### Finding the strain along [100] under uniaxial stress that gives LaYAl2O6 (I-42m) a chosen uniaxial stress

The question was at which strain along [100] under uniaxial stress the uniaxial stress of LaYAl2O6 (I-42m) reached 3.4 GPa, within 0.4 GPa. We answered it with PBEsol calculations in the unnamed plane-wave code. Runs were possible only at -1.6, -0.8, +0.8 and +1.6 %.

The search began at +0.8 %, which gave 2.4 GPa. The current value was too low. The next step followed from the fact that more stretching needs more tensile stress. We chose +1.6 %. It gave 4.6 GPa. The search ended without a match. +0.8 % and +1.6 % sat next to each other, and the target of 3.4 GPa lay between their results. Both missed the tolerance. +0.8 % was closer and gave 2.4 GPa. Straight-line interpolation placed the target near +1.16 %.